Screening crystals of space group Pmm2 that contain ruthenium by density

Which of 12 crystals of space group Pmm2 that contain ruthenium has a density of 13.82 g/cm³, within 0.30 g/cm³? To find out, I calculated the density with PBEsol in Quantum ESPRESSO for one candidate after another. Here are the candidates with their mean atomic mass, which I had before the search.

| candidate | mean atomic mass (u) |
|---|---|
| TaRuP2 | 86 |
| IrRu3 | 124 |
| Ni3Pd2PtRu2 | 98 |
| Ta2NbRuN4 | 76 |
| TiTaNbRu3 | 104 |
| RuWCN | 78 |
| NiIrRu2 | 113 |
| MnFeNi5Ru | 63 |
| Fe2CoPt2Ru3 | 108 |
| CoPtIrRuSi8 | 64 |
| Ir2RuW | 167 |
| NbRuN2 | 55 |

Earlier results show that, among crystals of space group Pmm2 that contain ruthenium, a higher mean atomic mass mostly goes with a higher density. This guided which candidate I tried next. First I calculated TaRuP2 and got 10.07 g/cm³. Since the result was too low, the next candidate needed a higher mean atomic mass. I chose NiIrRu2, with 113 u, and got 14.59 g/cm³. Following a straight line through the last two results leads to a mean atomic mass of about 108 u. I ran Fe2CoPt2Ru3, the nearest remaining candidate at 108 u, and obtained 13.90 g/cm³. The value is close enough to 13.82 g/cm³, so this crystal is the one I wanted, found after three runs.